**The pressure at which HfPbSO2 (P4/mmm) reaches the wanted minimum direct gap**

We looked for the pressure that brings the minimum direct gap of HfPbSO2 (P4/mmm) to 1.28 eV, with a tolerance of 0.01 eV, using PBE in CP2K 2026.2. The runs were limited to 0, 3, 6 and 12 GPa, so no other settings were available to us.

The first run, at 0 GPa, gives 1.48 eV. The value from the first run, at the extreme setting, was too high. With only one direction left to go, we moved on to 3 GPa. This run gave 1.43 eV. A linear estimate based on the last two runs gives about 12.0 GPa. We ran 12 GPa, as close to that as possible, and obtained 1.27 eV. We stopped here, since this result is within the tolerance. In total the search took three runs.